At which biaxial strain in the (001) plane does the in-plane stress of LiH (rock salt) come to -1.62 GPa, within 0.20 GPa? I tried to answer this with rev-vdW-DF2 calculations in VASP 6.6.1. The settings available to me were limited to -2, -1, +1 and +2 %.

I started at -1 % and got -0.97 GPa.

So far the value was too high. It is well established that more stretching needs more tensile stress, so the next setting to try was -2 %, and it gave -2.04 GPa.

The search finishes without a match. The target of -1.62 GPa falls between the results for the neighbouring settings -2 % and -1 %, yet both miss it by more than the tolerance. I would pick -2 %, at -2.04 GPa, as the closest, and a straight line between the two results crosses the target at roughly -1.6 %.